# Selection of a crystal with a given formation energy from crystals that contain bismuth

Objective: identify which of 10 crystals that contain bismuth has a formation energy of −0.81 eV/atom, within 0.08 eV/atom. The formation energy is calculated for one candidate at a time with PBEsol in VASP.

Table: volume per atom of each candidate, taken from earlier calculations.

| candidate | volume per atom (Å³) |
|---|---|
| SrCaCd4Bi4 (P2/m) | 30.7 |
| In7Bi (P-6m2) | 26.5 |
| NiPdBi2 (P-3m1) | 20.5 |
| BiSbTe3 (Immm) | 31.6 |
| LaScAlBiO6 (I-4) | 11.8 |
| Mg6Bi3As (Cm) | 25.9 |
| InAu8Pd4Bi3 (I4/mmm) | 18.4 |
| In3Bi (Fm-3m) | 27.5 |
| LuPtBi (P-43m) | 24.8 |
| Ba2BiSbO6 (P4/mmm) | 15.8 |

The choice is guided by earlier results for crystals that contain bismuth: in these, the formation energy is mostly higher where the volume per atom is larger.

1. Starting with Ba2BiSbO6, the calculation yields a formation energy of −2.04 eV/atom.
2. To raise the result, Mg6Bi3As is chosen, whose volume per atom is larger (25.9 Å³). Its value is −0.31 eV/atom.
3. Linear estimate: target at volume per atom ≈ 23.0 Å³. Nearest remaining candidate: LuPtBi, volume per atom 24.8 Å³. Result: −0.78 eV/atom.

The value lies within the tolerance around the target of −0.81 eV/atom, so this crystal is the one sought.